Which strain along [11-20] under uniaxial stress puts the volume per atom of SnC (P6_3mc) at 16.00 Å³, allowing 0.02 Å³ either way? Runs with r2SCAN in VASP 6.6.1 provide the answer. The calculations could be run only at -1.6, -0.8, 0, +0.8 and +1.6 %.

We start at 0 %. The result is 16.09 Å³.

A known effect guides the next step: stretching a crystal usually gives it more volume. The value so far is too high. So the search moves to -1.6 %. That run gives 15.93 Å³.

The last two runs define a straight line. It hits the target at roughly -0.90 %. At -0.8 %, the nearest setting, the value is 16.01 Å³.

This meets the target closely enough, and the search ends.